Goal: a lattice parameter c of 6.48 Å for ZrTiSe4 (P-4m2), within 0.01 Å, by tuning the pressure. Calculations: PBEsol in VASP. For this, I am restricted to runs at 0, 1, 2 and 3 GPa.

At 0 GPa the result is 6.51 Å.

The current value is too high, and pressure usually shortens the lattice parameters. That points me to 1 GPa, which came out at 6.48 Å.

This is within tolerance, so the search ends after two runs.